Which of 14 crystals that contain germanium has a density of 4.087 g/cm³, to within 0.200 g/cm³? To answer this, the density is calculated with vdW-DF-cx in SIESTA for one candidate at a time.

For each candidate, the mean atomic mass is already available and is listed below.

```json
[
  {"candidate": "Ge3N4", "structure": "I-43d", "mean atomic mass (u)": 39},
  {"candidate": "GeSnO2", "structure": "Cm", "mean atomic mass (u)": 56},
  {"candidate": "ZnGeN2", "structure": "P2_1/c", "mean atomic mass (u)": 42},
  {"candidate": "MgGeP2", "structure": "I-42d", "mean atomic mass (u)": 40},
  {"candidate": "LiGaGe", "structure": "half-Heusler", "mean atomic mass (u)": 50},
  {"candidate": "Ge2Sn", "structure": "I-4m2", "mean atomic mass (u)": 88},
  {"candidate": "LaGaGe", "structure": "I4_1md", "mean atomic mass (u)": 94},
  {"candidate": "Si4GeC3", "structure": "P3m1", "mean atomic mass (u)": 28},
  {"candidate": "NbGe2Sn", "structure": "P-4m2", "mean atomic mass (u)": 89},
  {"candidate": "SiGe3", "structure": "Imm2", "mean atomic mass (u)": 61},
  {"candidate": "GeO2", "structure": "P4_32_12", "mean atomic mass (u)": 35},
  {"candidate": "NiPdGe2", "structure": "P2_1/m", "mean atomic mass (u)": 78},
  {"candidate": "GeS2", "structure": "Pa-3", "mean atomic mass (u)": 46},
  {"candidate": "Co4SiGe3", "structure": "R3", "mean atomic mass (u)": 60}
]
```

For crystals that contain germanium, earlier results suggest that a higher mean atomic mass usually accompanies a higher density, and the candidates are chosen with this in mind. The search begins with SiGe3, whose density is calculated to be 4.472 g/cm³. Since the value exceeds the target, the next candidate should have a lower mean atomic mass. The choice falls on GeSnO2 (56 u), which gives 5.777 g/cm³. With GeSnO2, the result moves away from the target, in contrast to what the rule of thumb suggests. Since the mean atomic mass is clearly not decisive by itself, the search is continued. Being too high, this value points to a crystal with a lower mean atomic mass. GeO2, with 35 u, is calculated next and gives 4.144 g/cm³. This identifies the crystal sought, and the search concludes after three runs.